### Searching crystals of space group Pn-3m for a given formation energy

The task is to pick, from 10 crystals of space group Pn-3m, a crystal whose formation energy is -0.25 eV/atom, within 0.02 eV/atom. The formation energy is computed with r2SCAN in GPAW, one candidate after another.

Each candidate's mean atomic mass is known beforehand and shown below.

```
candidate    mean atomic mass (u)
Cd3Sb2                      116.2
Cd3Bi2                      151.0
Cd3As2                       97.4
Cu2O                         47.7
Cd3P2                        79.8
CuAg2Au3Sn2                 138.5
Mg3CdGe2                     55.1
Na2O                         20.7
Sn3P2                        83.6
Zn3Sb2                       87.9
```

Earlier results for crystals of space group Pn-3m suggest that a higher mean atomic mass usually goes with a higher formation energy, and we use that to guide the choice.

The first candidate is Cd3As2, with a formation energy of 0.00 eV/atom.

That is too high, so the next candidate should have a lower mean atomic mass: Cd3P2, with 79.8 u. It gives 0.05 eV/atom.

For Cd3P2 the result moved away from the target, which shows that the mean atomic mass alone is not a reliable guide. Since the result is too high, I moved to a crystal with a lower mean atomic mass, namely Cu2O (47.7 u), which gives -0.45 eV/atom.

Fitting a straight line to the last two results suggests a mean atomic mass of about 60.5 u. Among the remaining candidates, Mg3CdGe2 (55.1 u) is nearest, and it gives -0.24 eV/atom.

With this result the crystal counts as a match for -0.25 eV/atom, and no further candidates need to be checked.